**Biaxial strain in its plane needed for a chosen minimum direct gap in TlI (single layer)**

I look for the biaxial strain in its plane that gives TlI (single layer) a minimum direct gap of 2.54 eV, within 0.01 eV. Method: PBEsol, run in GPAW 26.7.0. Runs are possible at 0, +1.5, +3 and +4.5 % only.

The first run, at 0 %, gives 2.48 eV. Since the first run sat at an extreme setting and gave too low a value, only one direction is left to search. The next run used +3 %. It gave 2.63 eV. A straight line through the last two runs reaches the target at about +1.2 %. The nearest setting available is +1.5 %, which gives 2.54 eV. That meets the target of 2.54 eV, and I end the search.

The table lists every run so far, in the order of execution.

| strain (%) | minimum direct gap (eV) |
|---|---|
| 0 | 2.48 |
| 3 | 2.63 |
| 1.5 | 2.54 |